**Searching over the pressure to reach a target density for WPb2 (P6_222)**

The task was to find the pressure that brought the density of WPb2 (P6_222) to 14.54 g/cm³, within 0.01 g/cm³. Each run was a PBE calculation done in VASP. We could only run calculations at 0, 0.5, 1 and 1.5 GPa, so we limited the search to these settings.

The first run, at 0.5 GPa, gave 14.61 g/cm³. We were too high at this stage. Since pressure raises the density, we moved to 0 GPa, on the side that should correct this. That run gave 14.53 g/cm³. This met the target of 14.54 g/cm³ within the tolerance, so we stopped.